Among 11 crystals of space group Fm-3m, which one reaches a shear modulus of 78 GPa, within 3 GPa? Calculations with SevenNet-l3i5 in SevenNet go through them one at a time.

Earlier calculations already give the formation energy of each candidate:

| candidate | formation energy (eV/atom) |
|---|---|
| Cs2WCl6 | -1.47 |
| ZnRePb2O6 | -1.30 |
| Ba2HfTiO6 | -3.23 |
| Rb2WCl6 | -1.43 |
| TiPd7 | -0.33 |
| Sr2GePbO6 | -1.90 |
| K2WCl6 | -1.41 |
| Ba2TiTaO6 | -3.02 |
| SrCaSn2O6 | -2.12 |
| K2NbBiO6 | -1.75 |
| Ba2ZrTiO6 | -3.16 |

For crystals of space group Fm-3m, earlier data suggest the formation energy and the shear modulus mostly move in opposite directions: a higher formation energy usually means a lower shear modulus. This steers the search. The first candidate is Ba2HfTiO6, with a shear modulus of 95 GPa. Above target. Next is Ba2ZrTiO6, chosen for its higher formation energy (-3.16 eV/atom), and it gives 91 GPa. Too high, so the next pick has a higher formation energy. That is Ba2TiTaO6, at -3.02 eV/atom, and it comes out at 79 GPa. This crystal fits the target, and the search ends here.